Finding the pressure at which Na3Sb (P6_3/mmc) has a given density

Find the pressure for which the density of Na3Sb (P6_3/mmc) equals 2.886 g/cm³, within 0.009 g/cm³. The calculations use r2SCAN and run in GPAW. Calculations are available only at 0, 0.5, 1 and 1.5 GPa.

We start at 0 GPa. The result is 2.717 g/cm³.

The value so far is too low. We know that pressure raises the density. So the next setting is 0.5 GPa, on the side this points to. It gives 2.778 g/cm³.

Fit a straight line to the last two points. The target falls at about 1.39 GPa. So the next run is at 1.5 GPa. It gives 2.890 g/cm³.

This value is close enough to the target of 2.886 g/cm³. The search stops here.